Which of 10 crystals of two elements has a minimum direct gap of 4.2 eV, within 0.2 eV? Candidates are calculated one by one with HSE06 in the unnamed plane-wave code. Geometry came from a prior PBE relaxation. Available beforehand: mean atomic mass for every candidate.

| candidate | structure | mean atomic mass (u) |
|---|---|---|
| Si3Ge | C2/m | 39.2 |
| B6As | R-3m | 20.0 |
| Si7Ge5 | P3m1 | 46.6 |
| BaO2 | I4/mmm | 56.4 |
| HgS | P3_221 | 116.3 |
| CO2 | P4_12_12 | 14.7 |
| TiO2 | P4_2/nmc | 26.6 |
| Na2O | Pn-3m | 20.7 |
| SiC | wurtzite | 20.0 |
| Si9Ge | R3m | 32.5 |

Earlier results on crystals of two elements show a trend: where mean atomic mass is higher, minimum direct gap is mostly smaller. Candidates are chosen with this in mind.

Starting point CO2, result 9.1 eV. Result too high. Next candidate BaO2, mean atomic mass 56.4 u, higher than before. Result 3.9 eV. Line through the last two results: mean atomic mass ≈ 54.0 u. Nearest candidate left is Si7Ge5 at 46.6 u. It gives 1.0 eV. Si7Ge5 moves away from the target despite its mean atomic mass. The rule of thumb is only rough. Result too low. Next candidate SiC, mean atomic mass 20.0 u, lower than before. Result 5.0 eV. The last two points, joined by a straight line, reach the target at mean atomic mass ≈ 25.3 u. Next TiO2 (26.6 u): 4.1 eV. The result is close enough to 4.2 eV, so this crystal is the one. Search finished.